## On the share of P replaced by Sb required for a given mean nearest-neighbour distance of AlInAsP (P3m1)

At what share of P replaced by Sb does the mean nearest-neighbour distance of AlInAsP (P3m1) reach 2.56 Å, to within 0.01 Å? This question is addressed here by calculations with PBEsol in the unnamed code. The set of settings at which calculations were possible is limited to 0, 33.3, 66.7 and 100 %.

Calculated at 0 %, the value is 2.47 Å.

A value that is too low at an extreme setting leaves only one direction open. Accordingly, 33.3 % was examined next, and it gave 2.49 Å.

Although the previous step brought the value closer to the target, it did not go far enough. The next run is made further on, at 100 %, and yields 2.56 Å.

With this result inside the tolerance, the search is complete after three runs.

The runs described above are collected in the following table, in the order in which they were carried out.

<table>
<tr><th>share replaced (%)</th><th>mean nearest-neighbour distance (Å)</th></tr>
<tr><td>0</td><td>2.47</td></tr>
<tr><td>33.3</td><td>2.49</td></tr>
<tr><td>100</td><td>2.56</td></tr>
</table>